Runs with PBE in VASP are to find the share of S replaced by Se at which the electron affinity of TiS2 (single layer) is 5.56 eV, within 0.02 eV. Choice of setting is restricted to 0, 25, 50, 75 and 100 %.

At 50 % the result is 5.73 eV. Above target, direction unknown. Second run at 75 %: 5.66 eV. Still short of the target. Continuing to 100 % gives 5.57 eV. That meets the target of 5.56 eV within tolerance after three runs. Search complete.